# Finding the strain along [11-20] under uniaxial stress that gives TiW2MoS8 (P3m1) a set transverse strain

Tblite 0.8.0 calculations with GFN1-xTB guide the search. The target is a transverse strain of -0.3 % for TiW2MoS8 (P3m1), within 0.1 %. We vary the strain along [11-20] under uniaxial stress. The runs exist for -3, -1.5, +1.5 and +3 %, and for no other settings.

At -1.5 % the calculation gives 0.3 %. Our current result is too high. Because a crystal that is stretched in one direction usually shrinks across it, we choose +3 % next. That run gives -0.6 %. Fit a straight line to the last two points. It predicts the target at about +1.5 %. At +1.5 %, the nearest setting, we obtain -0.3 %. That is close enough to -0.3 %, and we stop here after three runs.

Read the table from top to bottom to follow the runs as they happened.

```
strain (%)  transverse strain (%)
-1.5                          0.3
3                            -0.6
1.5                          -0.3
```